Among 10 crystals of space group I4mm, which one reaches a Fermi velocity of 4.1 ×10⁵ m/s, within 0.1 ×10⁵ m/s? Candidates are calculated one by one with PBE in GPAW. The table below lists the mean nearest-neighbour distance of each candidate, as known from earlier calculations.

\begin{tabular}{lr}
\hline
candidate & mean nearest-neighbour distance (Å) \\
\hline
FeCoPt & 2.5207 \\
AlCuRu & 2.5631 \\
CoNiRu & 2.5202 \\
AlRhRu & 2.5791 \\
VCoCu & 2.4753 \\
YInAg & 3.0335 \\
TiNiCu & 2.5545 \\
AlCoRu & 2.5285 \\
NbWMo & 2.7591 \\
PtWGe & 2.6299 \\
\hline
\end{tabular}

To pick the next candidate, it helps that earlier results for crystals of space group I4mm show the Fermi velocity mostly rising with the mean nearest-neighbour distance: a larger mean nearest-neighbour distance tends to mean a higher Fermi velocity. I began with NbWMo and got a Fermi velocity of 7.8 ×10⁵ m/s. That is too high, so a crystal with a smaller mean nearest-neighbour distance comes next: VCoCu, whose mean nearest-neighbour distance is 2.4753 Å. It gives 1.2 ×10⁵ m/s. Drawing a straight line through the last two points, the target sits near a mean nearest-neighbour distance of 2.6000 Å. The closest remaining candidate is AlRhRu at 2.5791 Å, which gives 2.5 ×10⁵ m/s. That is too low, so a crystal with a larger mean nearest-neighbour distance comes next: PtWGe, whose mean nearest-neighbour distance is 2.6299 Å. It gives 4.1 ×10⁵ m/s. This crystal matches 4.1 ×10⁵ m/s within tolerance, which ends the search.